### Searching crystals of three elements for a target minimum direct gap

We look for a crystal with a minimum direct gap of 1.10 eV, allowing 0.08 eV, among 10 crystals of three elements. One candidate at a time is calculated with PBEsol+D3 in SIESTA. The crystal structures were relaxed beforehand with r2SCAN, a different method from the one used for the values here. The following table gives the known mean atomic mass of every candidate.

```
candidate,mean atomic mass (u)
AlAgTe2 (I-42d),97.5
Ga5InN6 (P3m1),45.6
La3SiI5 (P-1),119.9
Mg2Cd3Te5 (R3m),102.4
Ga5InP6 (P3m1),54.1
Al2CdS4 (I-4),42.1
Al2SiO5 (P-1),20.3
Ga2AsP (Pmn2_1),61.3
SrPbO3 (P6_3mc),68.6
Al2PN (Cm),24.7
```

Within crystals of three elements, the minimum direct gap has mostly been smaller where the mean atomic mass is higher, according to earlier results. This rule, limited to crystals of three elements, steers the choice of candidates. For SrPbO3, the first candidate, the calculated minimum direct gap is 1.31 eV. That is too high, so the next candidate has a higher mean atomic mass: AlAgTe2, with 97.5 u. It gives 1.22 eV. Because this is too high, we try Mg2Cd3Te5, which has a higher mean atomic mass (102.4 u), and obtain 1.17 eV. That is within the tolerance of the target, and this crystal is the one we wanted.